**A survey of aluminium vacancies for a chosen defect formation energy**

The question here is which of 11 aluminium vacancies has a defect formation energy of 3.49 eV, within 0.30 eV, with the defect formation energy calculated for one candidate at a time at the MACE-MPA-0 level in MACE. As a starting point, the outward shift of the neighbours of every candidate is available from earlier calculations, and these values are given in the following table.

```
candidate   crystal structure                                                                 defect  mean outward shift of neighbours (Å)
Nb2Al3Ni             P6_3/mmc                                           Al vacancy, cell of 35 atoms                                   0.0
LiAlO2               P4_12_12                                           Al vacancy, cell of 31 atoms                                   0.2
GaAlN2                   C222  Al vacancy, −1.5% biaxial strain in the (110) plane, cell of 31 atoms                                   0.2
Ti4AlGeC2               P-6m2                                           Al vacancy, cell of 31 atoms                                   0.0
Al7Sb3As4                 R3m                             Al vacancy (site 2 of 7), cell of 41 atoms                                  −0.3
LaAl3Pd2               P6/mmm                                           Al vacancy, cell of 35 atoms                                   0.0
Al6CoNiRu4               Cmmm                             Al vacancy (8-fold site), cell of 35 atoms                                  −0.1
TiAl6W                   C2/m              Al vacancy (next to 8 Al, 3 Ti and 1 W), cell of 23 atoms                                   0.0
Al7Sb6As                  R3m                             Al vacancy (site 3 of 7), cell of 41 atoms                                  −0.3
NbAlCo2                P4/mmm                                           Al vacancy, cell of 31 atoms                                   0.0
SrAl4                  I4/mmm                             Al vacancy (5-fold site), cell of 24 atoms                                  −0.2
```

Earlier results for aluminium vacancies point to a common trend: where the outward shift of the neighbours is larger, the defect formation energy is mostly higher as well. This relation guided the choice of candidates. Beginning with the Al vacancy in Al7Sb6As, one obtains a defect formation energy of 2.06 eV. As the result falls short of the target, the search turns to a crystal with a larger outward shift of the neighbours, namely the Al vacancy in SrAl4 (−0.2 Å), and obtains 0.65 eV. That the Al vacancy in SrAl4 moves the result away from the target shows the limits of the rule of thumb, since the outward shift of the neighbours is not all that counts. As the result falls short of the target, the search turns to a crystal with a larger outward shift of the neighbours, namely the Al vacancy in Al6CoNiRu4 (−0.1 Å), and obtains 3.65 eV. This value matches the target of 3.49 eV within the tolerance, so this crystal is the one sought.